# Searching crystals of three elements for a wanted longitudinal speed of sound

I want to find which of 17 crystals of three elements has a longitudinal speed of sound of 3.163 km/s, within 0.100 km/s. I calculate the longitudinal speed of sound one candidate at a time with PET-OMat-S in UPET 0.3.1. Below is the volume per atom of each candidate, taken from earlier calculations.

<table>
<tr><th>candidate</th><th>volume per atom (Å³)</th></tr>
<tr><td>ZnHg3Se4 (P-43m)</td><td>28.877</td></tr>
<tr><td>Hf2Cr3N5 (I4/mmm)</td><td>10.280</td></tr>
<tr><td>TiInAs2 (P3m1)</td><td>27.106</td></tr>
<tr><td>NiPt3Si4 (Pm)</td><td>14.542</td></tr>
<tr><td>Y4InN5 (Immm)</td><td>14.434</td></tr>
<tr><td>WSiN2 (P3m1)</td><td>10.558</td></tr>
<tr><td>NaGaS2 (I4/mcm)</td><td>20.800</td></tr>
<tr><td>Al3GaS6 (R3)</td><td>17.832</td></tr>
<tr><td>HfTiTe2 (P-62m)</td><td>22.646</td></tr>
<tr><td>Al2Co2Cu (R3m)</td><td>12.829</td></tr>
<tr><td>Si4GeSn5 (Imm2)</td><td>28.226</td></tr>
<tr><td>Li2CuGe (F-43m)</td><td>13.202</td></tr>
<tr><td>AlGaBi2 (R3m)</td><td>33.766</td></tr>
<tr><td>Mg5SeS4 (Cm)</td><td>23.820</td></tr>
<tr><td>Li18Si3Pb5 (P3m1)</td><td>18.154</td></tr>
<tr><td>ScZnAu (Cmcm)</td><td>18.485</td></tr>
<tr><td>Ga7InSb8 (F-43m)</td><td>30.838</td></tr>
</table>

Among crystals of three elements, a larger volume per atom has mostly gone with a lower longitudinal speed of sound in earlier results, so I let that guide which candidate to try. Starting with NiPt3Si4, I obtain a longitudinal speed of sound of 4.865 km/s. To bring the value down I go to a larger volume per atom: Mg5SeS4 at 23.820 Å³ gives 5.780 km/s. The rule of thumb fails for Mg5SeS4: the result moved away from the target. Clearly the volume per atom is not all that matters. I keep searching. To bring the value down I go to a larger volume per atom: AlGaBi2 at 33.766 Å³ gives 3.179 km/s. So this is the one, found after three runs.